Exercise: which of 12 crystals of space group P-6m2 has a density of 4.453 g/cm³, within 0.200 g/cm³? The density is calculated with PBE in VASP, one candidate at a time. The mean atomic mass of each candidate is already known:

```
candidate,mean atomic mass (u)
Si5N,25.7
ErSc2Sb3,103.7
Dy2H,108.7
Al2Cu,39.2
KHfS2,70.4
HfBeTe,105.0
Ni5Cu,59.5
ScGa5S,60.8
SiGe5,65.2
Ga5N,60.4
PbB2,76.3
ZrSeBr,83.4
```

Guide: in earlier results for crystals of space group P-6m2, the density is mostly higher where the mean atomic mass is higher.

1. Candidate 1 is Ni5Cu, which gives 8.917 g/cm³.
2. To bring the value down, we choose a lower mean atomic mass. Si5N has 25.7 u and gives 3.438 g/cm³.
3. By a straight line through the last two points, the target needs a mean atomic mass near 32.0 u. Al2Cu, with 39.2 u, is closest among the rest and yields 4.386 g/cm³.

This crystal meets the tolerance and ends the search.